**Crystals that contain titanium screened for a given density of states near the Fermi level**

This search went through 11 crystals that contain titanium to find one with a density of states near the Fermi level of 0.4 states/eV per atom, within 0.1 states/eV per atom, with the density of states near the Fermi level obtained for each candidate in turn from r2SCAN calculations in VASP.

The volume per atom of each candidate was already known from earlier calculations and is listed below.

| candidate | structure | volume per atom (Å³) |
|---|---|---|
| TiAl2Ru3 | P4/mmm | 13.7 |
| Ti6GaBSb | P-6 | 16.0 |
| ZrTiNb2N4 | R3m | 10.8 |
| TiIn | CsCl type | 19.3 |
| Ti2P | P-62m | 14.7 |
| MgTiIn2O6 | P4/mmm | 11.4 |
| TiAl4Co2 | Cm | 13.3 |
| TiOsP | P-62m | 13.9 |
| HfTi4N5 | R-3m | 10.0 |
| TiNbMo4 | P2/m | 16.0 |
| Ti2AlW | P4_2/mmc | 16.0 |

For crystals that contain titanium, earlier results had shown that the volume per atom and the density of states near the Fermi level mostly rose together, with a larger volume per atom giving a higher density of states near the Fermi level. We relied on this when choosing.

1. The first candidate was Ti2AlW, whose density of states near the Fermi level came out at 1.4 states/eV per atom.
2. Since the value was too high, the next candidate had a smaller volume per atom. This was ZrTiNb2N4, with a volume per atom of 10.8 Å³, and it gave 0.4 states/eV per atom.

This crystal met the requirement, and no further candidates were checked.